Our aim is a crystal with a minimum optical phonon frequency of 54.89 cm⁻¹, within 5.00 cm⁻¹, among 10 crystals that contain phosphorus. We calculate candidates one after the other with PBEsol+D3 in SIESTA 5.4.2. Earlier calculations give the bulk modulus for each candidate, as the table lists.

| candidate | structure | bulk modulus (GPa) |
|---|---|---|
| Al3SbAsP | P3m1 | 69.10 |
| AlTlAsP | R3m | 64.80 |
| Sr2Au2AsP | P-6m2 | 64.32 |
| P2Te2Se | R-3m | 51.85 |
| In3AsP2 | Imm2 | 64.25 |
| LiZnP | half-Heusler | 71.27 |
| AgBiPCl | R3m | 64.52 |
| AlInBiP | P3m1 | 54.22 |
| Al3AsP2 | Imm2 | 82.17 |
| SiBPN4 | R3 | 204.19 |

The choice follows a trend from earlier results for crystals that contain phosphorus: where the bulk modulus is higher, the minimum optical phonon frequency is mostly higher.

First we calculate AlTlAsP and obtain 44.60 cm⁻¹.

We are below the target and move to a higher bulk modulus: LiZnP, at 71.27 GPa, yields 257.21 cm⁻¹.

The result is too high, so we move to a crystal with a lower bulk modulus: Al3SbAsP, with 69.10 GPa. It gives 51.62 cm⁻¹.

This crystal meets the criterion, and the search closes.